## Adjusting biaxial strain in the (001) plane to obtain a given mean nearest-neighbour distance for NaLi3Ta2Nb2O12 (Cm)

The question is at which biaxial strain in the (001) plane the mean nearest-neighbour distance of NaLi3Ta2Nb2O12 (Cm) reaches 1.9143 Å, within 0.0010 Å. I answer it with PBE calculations in VASP 6.6.1. I can run the calculations only at the following settings: -1.5, 0, +1.5 and +3 %.

My first calculation is at -1.5 %, with a result of 1.9078 Å. The result so far is too low. Since stretching a crystal usually moves its atoms apart, I move to 0 %, which gives 1.9145 Å. This is close enough to 1.9143 Å, so no further run is needed. An interpolation between the runs puts exactly 1.9143 Å at roughly -0.04 %.